A search was made among 11 crystals of four elements for a shear modulus of 28.42 GPa, within 0.50 GPa, with each candidate calculated in turn using Stillinger-Weber in LAMMPS. The table below gives the mean nearest-neighbour distance of every candidate, as known from previous calculations.

```
candidate,structure,mean nearest-neighbour distance (Å)
Zn2Hg2SeS3,Pm,2.4216
Zn3CdHgTe5,Cm,2.6756
Cd3Hg2Se3S2,R3m,2.5663
ZnCd2Hg3Te6,P1,2.7356
ZnCdHgTe3,Cc,2.6989
Zn2HgTe2Se,I-4m2,2.5918
Zn4TeSe2S,P-42m,2.4395
ZnHg5Te3Se3,Cm,2.6383
Cd2HgSe2S,Imm2,2.5796
CdHg4Te4Se,P1,2.7179
ZnHg2SeS2,I-4m2,2.4669
```

In earlier results for crystals of four elements, crystals whose mean nearest-neighbour distance was larger mostly had a lower shear modulus. Candidates were chosen with this in mind.

ZnCd2Hg3Te6 was calculated first, and its shear modulus was found to be 17.16 GPa. As the value fell short of the target, the next candidate was Cd3Hg2Se3S2, whose mean nearest-neighbour distance was smaller at 2.5663 Å. The result was 28.48 GPa. This crystal satisfied the requirement of 28.42 GPa, and the search closed after two runs.